The 15 crystals that contain aluminium considered here are calculated one at a time with LDA in CP2K 2026.2, until one gives a band gap of 1.1 eV within 0.1 eV. For all candidates the mean atomic mass is available in advance:

\begin{tabular}{lrr}
\hline
candidate & structure & mean atomic mass (u) \\
\hline
Al3Ga3SbAs5 & P3m1 & 66 \\
AlBN2 & P-3m1 & 16 \\
Al2GaB3N6 & Amm2 & 20 \\
AlGaInSb3 & P3m1 & 96 \\
Sc3AlN4 & Amm2 & 27 \\
YAl3 & Cu3Au type & 42 \\
Al3Sb2As & Imm2 & 67 \\
AlGa3P4 & P3m1 & 45 \\
YAlO3 & Imma & 33 \\
AlIn5Bi6 & P-4m2 & 155 \\
Al2Cu & C2/m & 39 \\
AlBAsN & R3m & 32 \\
AlGa2N3 & Cmc2\_1 & 35 \\
AlAs & Pa-3 & 51 \\
Ga3AlN4 & R-3m & 37 \\
\hline
\end{tabular}

For crystals that contain aluminium, earlier calculations indicate that the band gap is mostly smaller where the mean atomic mass is higher. The selection of candidates follows this trend.

For Al2Cu, the first candidate, the band gap comes out at 0.0 eV. With the result below the target, Al2GaB3N6 follows, having a mean atomic mass of 20 u, which is lower. Its result is 1.8 eV. From the last two results, a linear estimate suggests a mean atomic mass of about 27 u. The remaining candidate nearest to this is Sc3AlN4 (27 u), giving 2.2 eV. Against expectation, the result for Sc3AlN4 is further off, and the mean atomic mass alone cannot be relied upon. With the result above the target, AlGa2N3 follows, having a mean atomic mass of 35 u, which is higher. Its result is 2.8 eV. AlGa2N3 does not follow the expected tendency: its result moves away from the target, so factors other than the mean atomic mass play a part. With the result above the target, Ga3AlN4 follows, having a mean atomic mass of 37 u, which is higher. Its result is 1.1 eV. That result is within the tolerance, and this crystal is therefore the one sought.